Calculations with PET-OMat-S in UPET are used to find the strain along [0001] under uniaxial stress at which the volume per atom of MgCdSeS (R3m) matches 26.209 Å³, with a tolerance of 0.030 Å³. Runs were possible at -2.4, -1.2, 0, +1.2 and +2.4 % only, and the discussion below is confined to these settings.

Beginning at 0 %, the first run returns 26.473 Å³.

At -2.4 %, the calculation gives 26.216 Å³. This setting was selected because the preceding value was too high and because stretching a crystal usually gives it more volume.

This is sufficiently close to the target value of 26.209 Å³, and the search ends here.